We require the share of P replaced by As that brings the maximum zone-centre vibration frequency of LiZnP (half-Heusler) to 393.2 cm⁻¹ (tolerance 3.0 cm⁻¹). Runs were made with VASP at the PBEsol level. Only the settings 0, 25, 50, 75 and 100 % are available for calculation.

The first run, at 100 %, gives 372.6 cm⁻¹. The first result, taken at the end of the range, falls short of the target. That leaves settings on one side only, and 50 % is tried next, giving 398.6 cm⁻¹. With the target bracketed by 50 % and 100 %, the next run was made at 75 %: 384.8 cm⁻¹. The search ends without a match. Settings 50 % and 75 % are adjacent and bracket the target of 393.2 cm⁻¹, yet both fall outside tolerance. 50 % comes closest with 398.6 cm⁻¹, and linear interpolation places the target at roughly 60 %.

The runs described above are listed below in the order in which they were carried out.

\begin{tabular}{lr}
\hline
share replaced (\%) & max. vibration at Γ (cm⁻¹) \\
\hline
100 & 372.6 \\
50 & 398.6 \\
75 & 384.8 \\
\hline
\end{tabular}